Which strain along [001] under uniaxial stress gives YSc2InN4 (I-4m2) a band gap of 1.109 eV, within 0.006 eV? Calculations with r2SCAN, carried out in VASP 6.6.1, settle this. All calculations start from structures that had been relaxed with PBEsol. Runs can be carried out at -3, -2, -1 and 0 %, and at no other setting.

The search begins at 0 %, which yields 1.162 eV.

The opening run, at an outermost setting, returned a value above the target. All remaining candidates lie on one side of it. The search continues with -1 %, which gives 1.157 eV.

The direction was correct, but the step was too short. The search continues at -3 %, which yields 1.048 eV.

A linear estimate from the last two results points to about -1.9 %. The closest setting that can be used is -2 %. It yields 1.105 eV.

With this value the target is reached within the tolerance. The search is complete.